**Biaxial strain in the (100) plane as a control on the mean nearest-neighbour distance of YSc2AlN4 (C2)**

The aim here is to find the biaxial strain in the (100) plane at which YSc2AlN4 (C2) attains a mean nearest-neighbour distance of 2.1439 Å, to within 0.0020 Å. The mean nearest-neighbour distance is computed with PET-MAD-S 1.6 in UPET 0.3.1. No settings other than -1.5, -0.75, 0, +0.75 and +1.5 % were considered in the runs.

A first calculation at 0 % gives a value of 2.1503 Å. The current value is too high, and the physics offers a clear guide here: stretching a crystal usually moves its atoms apart. Following this, the search turns to -0.75 %, where the value is 2.1428 Å. With the result now inside the tolerance, the search ends. It required two runs in all. Interpolated between the runs, the setting for exactly 2.1439 Å is about -0.640 %.